Goal: find the biaxial strain in the (001) plane at which the strain normal to the plane of FeNi (P4/mmm) reaches 2.041 %, within 0.200 %. Calculations with PBEsol in VASP. Only -2, -1, +1 and +2 % are open for calculation.

The first calculation, at +1 %, returns -0.973 %.

Current result: too low. Because a crystal that is stretched in a plane usually gets thinner across it, -2 % is the setting to try next. The run gives 1.978 %.

That meets the target of 2.041 % within tolerance. Search closed after two runs.